This section identifies which of 11 crystals of four elements has a minimum direct gap of 0.6 eV, within 0.1 eV. The minimum direct gap is calculated for one candidate at a time with PBE in GPAW 26.7.0. The geometries used here come from an earlier relaxation with PBEsol. For each candidate, the mean atomic mass is available in advance:

\begin{tabular}{lr}
\hline
candidate & mean atomic mass (u) \\
\hline
SrHfAl2O6 (P4/mmm) & 41.6 \\
KLiBi2O6 (R32) & 56.0 \\
HfTiSn2O6 (I4mm) & 56.0 \\
Sc2ZrPbO6 (I-42m) & 48.4 \\
AlIn2AsP2 (I-4m2) & 65.6 \\
RbSr2AsI2 (P-6m2) & 98.2 \\
Sc2GeTe2Se2 (Imm2) & 82.2 \\
Zr2NiPtSn2 (R3m) & 112.3 \\
MgCdSeS (P3m1) & 61.9 \\
ZrPbBi2O6 (Pmm2) & 81.2 \\
ZnCd3TeSe3 (P3m1) & 95.9 \\
\hline
\end{tabular}

The choice of candidates rests on a trend seen in earlier results for crystals of four elements, where a higher mean atomic mass mostly comes with a smaller minimum direct gap. The search begins with HfTiSn2O6, whose minimum direct gap comes out as 2.2 eV. Since the result is too high, ZnCd3TeSe3 is chosen next for its higher mean atomic mass (95.9 u). Its calculation yields 0.6 eV. This crystal is therefore the one sought, and the search ends.